Data for Al3InN4 (P3m1): density against biaxial strain in the (0001) plane

For Al3InN4 (P3m1), the biaxial strain in the (0001) plane is to be found at which the density equals 4.42 g/cm³ to within 0.01 g/cm³. The question is answered by calculations with PET-MAD-S 1.6, using UPET. No settings other than -2, -1, 0, +1 and +2 % were considered in the calculations.

At 0 %, the first run yields 4.49 g/cm³. The next run used +2 %, which gave 4.37 g/cm³. This setting was chosen on the side indicated by physics, since stretching a crystal usually lowers its density and the preceding value was too high. The last two runs, joined by a straight line, place the target at about +1.2 %. At +1 %, the nearest setting available, 4.42 g/cm³ is obtained. The deviation from the target is within the tolerance. The search was therefore closed.